## Which of the crystals of space group Fm-3m reaches the wanted density?

The goal is a density of 13.04 g/cm³, within 0.40 g/cm³, among 16 crystals of space group Fm-3m. We calculate candidates one by one with LDA in VASP 6.6.1. The table lists the mean atomic mass of each candidate, which is already known.

| candidate | mean atomic mass (u) |
|---|---|
| Pt3Ir | 194 |
| GaSn3 | 106 |
| ScZn3 | 60 |
| Ba2ScNbO6 | 51 |
| KBa3 | 113 |
| Cs2AgSbBr6 | 97 |
| ZnHg3 | 167 |
| Pd3Bi | 132 |
| AlFe3 | 49 |
| Mg | 24 |
| RbTl3 | 175 |
| KInW2O6 | 62 |
| LaH3 | 35 |
| ZnSn3 | 105 |
| Ba3Sr | 125 |
| Na3ScF6 | 23 |

Earlier results for crystals of space group Fm-3m suggest a rule of thumb. If the mean atomic mass is higher, the density is mostly higher as well, and this steers the search. Our first calculation, for GaSn3, yields 7.59 g/cm³. This is too low, so we move to a crystal with a higher mean atomic mass: ZnHg3, with 167 u. It gives 13.25 g/cm³. This is the crystal we look for, and no further candidates are needed.